Which of 13 crystals that contain titanium has a minimum direct gap of 1.0 eV, within 0.1 eV? We calculate the minimum direct gap for one candidate at a time with PBEsol in CP2K 2026.2. From earlier calculations, the candidates have these mean nearest-neighbour distances:

```
candidate          structure  mean nearest-neighbour distance (Å)
KLaTiO4                 I4mm                                2.108
Mg2TiSiO6                 R3                                1.865
TiSiN2O                   Cc                                1.715
TiSi2O6                   C2                                1.653
BaSrTi2O6               Pmm2                                2.080
Ti2Pt2SiGe             P-4m2                                2.547
BaSrTi2O6               I4mm                                2.081
Hf2TiO6                 Immm                                2.110
MgTiO3                   R-3                                1.909
SrCaZrTiO6             F-43m                                2.133
TiSnO3      cubic perovskite                                2.123
Zr3TiS8                 Amm2                                2.498
Hf3TiO8                 C222                                1.996
```

Earlier results on crystals that contain titanium show mean nearest-neighbour distance and minimum direct gap moving in opposite directions in most cases. So a larger mean nearest-neighbour distance points to a smaller minimum direct gap. TiSi2O6 is tried first. Its minimum direct gap is 4.4 eV. That is too high. So we take a crystal with a larger mean nearest-neighbour distance: Ti2Pt2SiGe, at 2.547 Å. It gives 0.9 eV. That matches the target of 1.0 eV. The search ends here.